The question addressed here is what biaxial strain in the (11-20) plane gives TaVC2 (P-6) a mean nearest-neighbour distance of 2.046 Å, allowing a deviation of 0.001 Å. It is answered by calculations with MACE-MPA-0 in MACE. The available settings are limited to -2.4, -1.2, 0 and +1.2 %.

The value obtained at 0 %, the starting point, is 2.060 Å.
So far the value is too high. It is known that stretching a crystal usually moves its atoms apart. The search therefore continues with -1.2 %, and the result is 2.052 Å.
According to a straight line through the last two values, the target should be met at roughly -2.1 %. The run at -2.4 %, the nearest setting available, gives 2.046 Å.
This agrees with the target of 2.046 Å within the tolerance, and the search ends after three runs.